Which of 14 bismuth-doped crystals has a change in volume per atom of 6.85 %, within 0.30 %? We calculate the change in volume per atom for one candidate at a time, with r2SCAN in VASP.

Known distance to the site's neighbours of the candidates, from earlier calculations:

<table>
<tr><th>candidate</th><th>crystal structure</th><th>defect</th><th>mean distance to neighbours (Å)</th></tr>
<tr><td>SiSn</td><td>R3m</td><td>Bi-doped, cell of 30 atoms</td><td>2.7930</td></tr>
<tr><td>Si9Ge</td><td>I-4</td><td>Bi-doped, cell of 40 atoms</td><td>2.6507</td></tr>
<tr><td>WN</td><td>WC type</td><td>Bi-doped, cell of 36 atoms</td><td>2.4554</td></tr>
<tr><td>Si3Sn</td><td>P-4m2</td><td>Bi-doped, cell of 32 atoms</td><td>2.6736</td></tr>
<tr><td>BaRuO3</td><td>R-3m</td><td>Bi-doped, cell of 30 atoms</td><td>2.3126</td></tr>
<tr><td>Zr2Hf2C3N</td><td>R-3m</td><td>Bi-doped, cell of 32 atoms</td><td>2.4612</td></tr>
<tr><td>Sb4Te5Se</td><td>P-1</td><td>Bi-doped, cell of 30 atoms</td><td>3.0929</td></tr>
<tr><td>SiC</td><td>P6_3mc</td><td>Bi-doped, cell of 32 atoms</td><td>2.1670</td></tr>
<tr><td>Si3Ge3N8</td><td>C2</td><td>Bi-doped, cell of 28 atoms</td><td>2.1699</td></tr>
<tr><td>Si3GeO8</td><td>Cmmm</td><td>Bi-doped, cell of 24 atoms</td><td>2.2833</td></tr>
<tr><td>Si4Ge3Sn2C3</td><td>P3m1</td><td>Bi-doped, cell of 36 atoms</td><td>2.4232</td></tr>
<tr><td>SnSeS</td><td>Imma</td><td>Bi-doped, cell of 24 atoms</td><td>2.7830</td></tr>
<tr><td>MgCd2Hg2Te5</td><td>I-4m2</td><td>Bi-doped, cell of 30 atoms</td><td>2.8314</td></tr>
<tr><td>TaSi4C5</td><td>P3m1</td><td>Bi-doped, cell of 40 atoms</td><td>2.4004</td></tr>
</table>

In earlier results for bismuth-doped crystals, the change in volume per atom is mostly smaller where the distance to the site's neighbours is larger. This is used to pick candidates. The first calculation, for Bi-doped WN, gives 4.95 %. The result is below the target, so the next candidate has a smaller distance to the site's neighbours. Bi-doped BaRuO3, at 2.3126 Å, gives 6.80 %. This is the crystal that was looked for, and the search ends.